### A target density among crystals that contain magnesium

Using MACE-MPA-0+D3(BJ) in MACE, we calculate the density of 13 crystals that contain magnesium one by one until a value of 3.75 g/cm³, within 0.04 g/cm³, turns up. Here are the candidates with their known mean atomic masses:

<table>
<tr><th>candidate</th><th>mean atomic mass (u)</th></tr>
<tr><td>MgZnCd2Se4 (Pc)</td><td>79</td></tr>
<tr><td>BaNa2MgN2O8 (P-3)</td><td>26</td></tr>
<tr><td>CaMgSi2O6 (C2/c)</td><td>22</td></tr>
<tr><td>Mg2Zn3Se2S3 (R3m)</td><td>50</td></tr>
<tr><td>MgZrTiO5 (Amm2)</td><td>30</td></tr>
<tr><td>MgCdI2Br2 (Pmm2)</td><td>92</td></tr>
<tr><td>Li2Mg2CO (R3m)</td><td>15</td></tr>
<tr><td>Mg3ZnSi4As8 (P1)</td><td>53</td></tr>
<tr><td>Mg3ZnO4 (P3m1)</td><td>25</td></tr>
<tr><td>MgZnH4O4 (C2/m)</td><td>16</td></tr>
<tr><td>MgTe (wurtzite)</td><td>76</td></tr>
<tr><td>Mg3Sb2 (P-3m1)</td><td>63</td></tr>
<tr><td>CaMg2As2 (P-3m1)</td><td>48</td></tr>
</table>

Among crystals that contain magnesium, a higher mean atomic mass has mostly gone with a higher density in earlier results, and this guides which candidate we try.

The first candidate is MgCdI2Br2, with a density of 4.29 g/cm³.

The last value is too high. A lower mean atomic mass points to Mg3Sb2, at 63 u, which gives 4.10 g/cm³.

That result is too high, so a crystal with a lower mean atomic mass comes next: CaMg2As2, whose mean atomic mass is 48 u. It gives 3.49 g/cm³.

Following a straight line through the last two points, we look for a mean atomic mass near 54 u. That leads to Mg3ZnSi4As8 (53 u), with a result of 3.84 g/cm³.

Drawing a straight line through the two latest results gives a mean atomic mass of about 52 u. We take Mg2Zn3Se2S3, at 50 u the closest of those left, and get 3.76 g/cm³.

The value is within the tolerance, so the search ends with this crystal after five runs.